Search over thickness of a hydrogen-capped film with (110) faces for a target minimum direct gap in SiC (zinc blende)

Using PBE in VASP, the thickness of a hydrogen-capped film with (110) faces is varied until the minimum direct gap of SiC (zinc blende) lies within 0.060 eV of 1.905 eV. The available settings were limited to 4.7, 7.8, 10.9 and 14 Å.

At 14 Å, the first run yields 1.755 eV.

With the first setting already at the limit of the range and its result too low, every remaining candidate lies on one side. Next in line is 7.8 Å, with a result of 2.191 eV.

Next comes 10.9 Å, lying between 7.8 Å and 14 Å, whose results enclose the target. It gives 1.907 eV.

With this value inside the tolerance, the search stops after three runs.